The bulk modulus of crystals that contain zirconium: locating a crystal with a wanted value

Here it is shown how one of 12 crystals that contain zirconium can be found with a bulk modulus within 5.00 GPa of 229.71 GPa. Each calculation is made with PET-OMAD-S in UPET and covers a single candidate. For each candidate, the mean nearest-neighbour distance has been calculated before. The values are as follows.

| candidate | structure | mean nearest-neighbour distance (Å) |
|---|---|---|
| ZrMoC2 | P-6m2 | 2.20 |
| Zr3MoN4 | P-6m2 | 2.21 |
| ZrSi4GeN8 | Pm | 1.77 |
| Zr3Hf3Al6C10 | P3m1 | 2.13 |
| Zr3TaSi2Ge2 | Fmmm | 2.69 |
| ZrAl2Ru | F-43m | 2.74 |
| ZrGeO4 | Cmmm | 1.94 |
| ZrTiMo2Si4 | Pmm2 | 2.54 |
| Zr2AlRh4Pb | R-3m | 2.64 |
| Zr2TiN3 | P2/m | 2.19 |
| ZrHf3As3C | Amm2 | 2.47 |
| Zr3Hf2C5 | R-3m | 2.32 |

In earlier results for crystals that contain zirconium, crystals with a larger mean nearest-neighbour distance mostly showed a lower bulk modulus. Candidates are therefore picked with this trend in mind.

The calculation is first made for Zr3MoN4, giving 254.81 GPa. The result lies above the target. For this reason Zr3Hf2C5 is taken next, as its mean nearest-neighbour distance is larger (2.32 Å). A value of 226.90 GPa is obtained. This crystal is therefore the one that was looked for, and the search is complete.